A search among crystals of 5 elements for a prescribed transverse speed of sound

From a pool of 9 crystals of 5 elements, one candidate at a time is calculated with SevenNet-0 in SevenNet, with the goal of finding a transverse speed of sound of 3.26 km/s to within 0.07 km/s. The volume per atom of each candidate, known from earlier calculations, is listed below.

| candidate | structure | volume per atom (Å³) |
|---|---|---|
| Ba2SrCaCu4Bi4 | C2/m | 28.97 |
| MgHfCdGeO6 | R3 | 11.39 |
| MgHfZnSnO6 | R3 | 11.74 |
| ScAlGaInSe6 | R3 | 23.66 |
| NaLiMgC2O6 | R3 | 10.60 |
| Ba4Hf2TiNbO12 | I4/mmm | 14.33 |
| YScAl2In2N6 | P3m1 | 11.62 |
| Hf2Ti2NbC3N2 | Imm2 | 11.18 |
| HfTiSiGeO8 | I-4m2 | 10.98 |

Previous results for crystals of 5 elements reveal an inverse correlation: those with a larger volume per atom mostly exhibit a lower transverse speed of sound. This informs the order of evaluation.

ScAlGaInSe6 is calculated first and gives 1.82 km/s. With the value too low, a smaller volume per atom is sought, and MgHfZnSnO6 (11.74 Å³) is selected. It returns 3.27 km/s. This crystal therefore meets the criterion of 3.26 km/s, and the search concludes after two runs.